## Matching a wanted ionisation energy within films that contain tin

Among 11 films that contain tin, one with an ionisation energy of 5.8 eV, within 0.1 eV, is sought. Calculations use PBE+D3(BJ) in VASP 6.6.1, for one candidate at a time. The crystal structures had been relaxed with PBE before these calculations.

The table below gives the band gap of every candidate. These values come from earlier calculations.

```
candidate,crystal structure,film,band gap (eV)
ZnSnO3(100),C2/m,19.0 Å,0.54
GeSnO4(100),P-42_1m,7.0 Å,1.69
Si2GeSn3(010),Imm2,"8.6 Å, H-capped",0.18
Ge2SnPb(11-20),R3m,4.5 Å,0.27
SiSn(100),Pmma,"8.4 Å, H-capped",1.06
SnSiO4(110),I4_1/amd,7.0 Å,1.68
SnSeS(110),Imma,8.1 Å,0.67
Si2Ge2SnC(010),Cm,7.4 Å,0.30
Sn3PbO8(010),Cmmm,10.4 Å,0.24
SnO2(100),rutile,12.0 Å,1.32
Si5SnC6(10-10),P31m,14.3 Å,1.74
```

Among films that contain tin, earlier results link a larger band gap to a higher ionisation energy in most cases. This guides the search.

The search begins with SnO2(100), which gives an ionisation energy of 8.0 eV. Too high. The next candidate should have a smaller band gap. Si2Ge2SnC(010), at 0.30 eV, gives 4.6 eV. A linear estimate from the last two results points to a band gap near 0.66 eV. The closest remaining candidate is SnSeS(110) (0.67 eV). Its result is 5.8 eV. This crystal meets the target of 5.8 eV. No more candidates need testing.